# The strain along [001] under uniaxial stress at which RbKHgO2 (I4mm) reaches the birefringence I was after

At which strain along [001] under uniaxial stress does the birefringence of RbKHgO2 (I4mm) come to 0.223, within 0.001? I tried to answer this with PBE calculations in VASP. Only the following settings could be computed: -2.4, -1.2, 0 and +1.2 %.

My first run, at 0 %, gives 0.231. Since the value is too high and one run cannot show the direction, I added a run at -2.4 %. It gives 0.242. By a straight line through the last two points, the target should lie around +1.7 %. At +1.2 %, the nearest setting, the result is 0.223. That result lies within the tolerance, so three runs were all it took.